At which biaxial strain in the (0001) plane does the strain normal to the plane of TaWSe2S2 (P3m1) come to -0.274 %, within 0.060 %? Calculations with rVV10 in the unnamed plane-wave code answer this. Keep in mind that calculations are possible at -1.5, -0.75, +0.75 and +1.5 % only.

We start at +1.5 % and obtain -0.612 %.

So far the result is too low, and it is known that a crystal that is stretched in a plane usually gets thinner across it. The search therefore continues with -0.75 % and obtains 0.317 %.

The last two runs, joined by a straight line, point to about +0.68 %. At +0.75 %, the nearest setting available, the result is -0.313 %.

Since this is within the tolerance, no further runs are needed. In total the search took three runs.

In the table that follows, the runs described above are given in the same order as they were run.

\begin{tabular}{lr}
\hline
strain (\%) & normal strain (\%) \\
\hline
1.5 & -0.612 \\
-0.75 & 0.317 \\
0.75 & -0.313 \\
\hline
\end{tabular}